**Finding a chosen net spin moment per atom among films that contain iron**

Target: a net spin moment per atom of 0.9 μB, within 0.1 μB, for one of 11 films that contain iron. Calculations are done one at a time with PBE in SIESTA 5.4.2. Relaxation of the structures was done separately, with PBEsol, before the runs listed here. The table below gives the density of states near the Fermi level of the candidates as found in earlier calculations.

```
candidate        crystal structure    film  DOS within 0.2 eV of the Fermi level (states/eV per atom)
Fe2CoPd(110)                P4/mmm   3.8 Å                                                       0.86
Fe5Ni2(100)                   C2/m  12.2 Å                                                       0.97
FeTe2(010)                    Pnnm  15.4 Å                                                       0.60
GaFe3(111)              Cu3Au type   4.2 Å                                                       1.11
FeNi2Pd2Pt(100)                 C2   8.7 Å                                                       1.11
Fe3Co2Ni(100)                 Cmmm   3.8 Å                                                       0.88
ZnFeNi2(110)                  Pmmm   6.1 Å                                                       0.72
FeCo2(0001)                  P-3m1  18.2 Å                                                       1.14
FeGe2(101)                  I4/mcm   3.7 Å                                                       0.63
FeMoSi2(100)                  P2_1   9.3 Å                                                       0.80
FePd(11-20)                   R-3m   4.0 Å                                                       0.95
```

Choice of candidate uses a trend from earlier results: among films that contain iron, those with a higher density of states near the Fermi level mostly have a larger net spin moment per atom.

For FeCo2(0001), taken first, the net spin moment per atom is 1.9 μB. Since the value is too high, a crystal with a lower density of states near the Fermi level is chosen next. This is Fe3Co2Ni(100), with 0.88 states/eV per atom, and it gives 2.2 μB. Contrary to the guide, Fe3Co2Ni(100) gives a result further from the target. The search goes on with the density of states near the Fermi level as a rough pointer only. To bring the value down, FeTe2(010) is chosen (density of states near the Fermi level 0.60 states/eV per atom, lower). Result: 0.2 μB. Drawing a straight line through the two latest points gives a density of states near the Fermi level of roughly 0.70 states/eV per atom. ZnFeNi2(110), with 0.72 states/eV per atom, is nearest and yields 0.9 μB. This is the crystal that was looked for, so the search stops here.